Which of 8 films with (10-10) faces has an ionisation energy of 5.3 eV, within 0.1 eV? The ionisation energy is calculated with PBEsol in Quantum ESPRESSO, one candidate at a time.

The table below gives the mean nearest-neighbour distance of every candidate, taken from earlier calculations.

| candidate | crystal structure | film | mean nearest-neighbour distance (Å) |
|---|---|---|---|
| LiGaPb2O6(10-10) | P-31m | 9.3 Å | 1.935 |
| AlInO3(10-10) | P6_3/mmc | 8.5 Å | 1.906 |
| KSnAs(10-10) | P6_3mc | 3.6 Å | 2.784 |
| BN(10-10) | wurtzite | 6.6 Å | 1.418 |
| AlN(10-10) | wurtzite | 16.2 Å | 1.858 |
| CaLiP(10-10) | P-62m | 18.0 Å | 2.696 |
| Ti2InN3(10-10) | P-3m1 | 5.3 Å | 1.875 |
| LaScO3(10-10) | P6_3/mmc | 6.5 Å | 2.087 |

For films with (10-10) faces, earlier results suggest that a larger mean nearest-neighbour distance usually comes with a lower ionisation energy, so the choice follows that trend.

The search begins with AlInO3(10-10), and the result is 5.8 eV.

The last value is too high. Choosing a larger mean nearest-neighbour distance leads to LaScO3(10-10), with a mean nearest-neighbour distance of 2.087 Å, which gives 5.6 eV.

The value is too high. Moving to a larger mean nearest-neighbour distance, we calculate CaLiP(10-10), whose mean nearest-neighbour distance is 2.696 Å, and obtain 2.9 eV.

Taken together, the results so far and the rule that guided the search place the wanted crystal at a mean nearest-neighbour distance between 2.087 Å and 2.696 Å. None of the untried candidates falls in that range, so the search ends without a match. The closest result was that of LaScO3(10-10), at 5.6 eV.